### A target maximum zone-centre phonon frequency without LO shift and where to find it among crystals with the rutile structure

We want a crystal with a maximum zone-centre phonon frequency without LO shift of 414 cm⁻¹, give or take 20 cm⁻¹, from a set of 9 crystals with the rutile structure. Each candidate gets its own PBEsol calculation in the unnamed plane-wave code.

Here is the volume per atom of each candidate, from earlier calculations.

| candidate | volume per atom (Å³) |
|---|---|
| VS2 | 16.7 |
| RuSe2 | 19.8 |
| IrS2 | 17.2 |
| CoF2 | 11.3 |
| TiS2 | 18.9 |
| HfO2 | 12.5 |
| SnO2 | 12.2 |
| SiO2 | 7.9 |
| OsO2 | 10.5 |

The choice is guided by earlier results for crystals with the rutile structure. There, crystals with a larger volume per atom mostly had a lower maximum zone-centre phonon frequency without LO shift.

1. We start with IrS2 and get 487 cm⁻¹.
2. The result is too high. We move to TiS2, whose volume per atom is larger at 18.9 Å³, and get 403 cm⁻¹.

That matches 414 cm⁻¹ within the tolerance, so this is our crystal.